We look for the biaxial strain in the (0001) plane that brings the mean nearest-neighbour distance of ZrTiN2 (R-3m) to 2.1727 Å (tolerance 0.0020 Å), calculating with LDA in VASP. The available settings are -1, 0, +1 and +2 %, and no others.

The search begins at 0 %, with a result of 2.1564 Å.

The value so far is too low. Since stretching a crystal usually moves its atoms apart, the next setting to try is +1 %. It gives 2.1668 Å.

Drawing a straight line through the last two results gives roughly +1.6 %. The nearest setting we can use is +2 %, and it gives 2.1776 Å.

Between +1 % and +2 % there are no other settings, and the target of 2.1727 Å lies between their results. Neither result is within the tolerance, so no setting fits. The best we have is +2 %, giving 2.1776 Å. A linear estimate places the target near +1.5 %.

For reference, the full set of runs in the order they were done:

```
strain (%)	mean nearest-neighbour distance (Å)
0	2.1564
1	2.1668
2	2.1776
```